## Searching crystals of space group R32 for a chosen minimum direct gap

Using r2SCAN in VASP 6.6.1, we will calculate the minimum direct gap of 12 crystals of space group R32 one by one until we find one at 0.660 eV, allowing a deviation of 0.100 eV. From earlier calculations we already know the mean nearest-neighbour distance of each candidate. The table lists them.

| candidate | mean nearest-neighbour distance (Å) |
|---|---|
| RbZn2BCl2O3 | 1.9117 |
| Sc2PbB2S7 | 2.0393 |
| SrSc2HfO6 | 2.0408 |
| HfAl2PbO6 | 1.9683 |
| ZnSnO3 | 2.0313 |
| Fe6TeSe5 | 2.5043 |
| YAlO3 | 2.0061 |
| Sc2PbB2O7 | 1.6077 |
| LuAlO3 | 1.9940 |
| LaScAl2O6 | 1.9619 |
| MgHfAl2O6 | 1.9007 |
| Sc2PbB2Se7 | 2.1667 |

Earlier results for crystals of space group R32 show that those with a larger mean nearest-neighbour distance mostly have a smaller minimum direct gap. We can use this to guide the choice.

As a first try, ZnSnO3 gives 1.927 eV. The value lies above the target. A crystal with a larger mean nearest-neighbour distance is therefore next: Sc2PbB2Se7, whose mean nearest-neighbour distance is 2.1667 Å. It gives 2.200 eV. The result for Sc2PbB2Se7 moved away from the target, against the rule of thumb. So mean nearest-neighbour distance is not all that counts, and the search continues. Because the result is too high, we choose Fe6TeSe5, whose mean nearest-neighbour distance of 2.5043 Å is larger. Its result is 0.717 eV. This crystal matches the target, which ends the search after three runs.